**Search over biaxial strain in the (0001) plane for a given mean nearest-neighbour distance in ZnS (P6_3mc)**

For ZnS (P6_3mc), the biaxial strain in the (0001) plane that gives a mean nearest-neighbour distance of 2.3253 Å, within 0.0010 Å, is sought here with PBEsol in VASP. Calculations can be carried out only at the following settings: -1.2, 0, +1.2 and +2.4 %.

The first run, at 0 %, gives 2.3199 Å. Because stretching a crystal usually moves its atoms apart, a value that is too low indicates which side to search next. The choice is +1.2 %, giving 2.3255 Å. That result lies within the tolerance, so the search stops here after two runs. By interpolation, the setting for exactly 2.3253 Å is about +1.16 %.